I looked for a crystal among 15 crystals that contain magnesium with a heat capacity at 300 K of 16.13 J/(K·mol of atoms), give or take 0.30 J/(K·mol of atoms). Each candidate was calculated in turn with PET-OMAD-S in UPET 0.3.1.

The table below lists the mean atomic mass of each candidate, which was already known.

```
candidate	structure	mean atomic mass (u)
MgCd2S3	P3m1	58
MgScB4	Pmmm	19
MgZn3Se4	Cm	67
Mg4GeSn	P4/mmm	48
Na2MgZnAs2	P-4m2	48
MgSiO3	R-3	20
MgZnSe2	P3m1	62
MgCdSe2	R3m	74
Ca3MgS4	Pm-3m	34
KMgH3	cubic perovskite	13
MgCdO2	P4/mmm	42
MgZnS2	P-4m2	38
BaMg2As2	P-3m1	67
Mg8GeSn3	Pm-3m	52
MgCd	Pmma	68
```

Among crystals that contain magnesium, a higher mean atomic mass has mostly gone with a higher heat capacity at 300 K in earlier results, so I let that guide which candidate to try.

First candidate: BaMg2As2, with 23.93 J/(K·mol of atoms). Above the target, so I went to a lower mean atomic mass. MgSiO3 (20 u) gives 16.20 J/(K·mol of atoms). This crystal fits the target within the tolerance, and I stopped the search after two runs.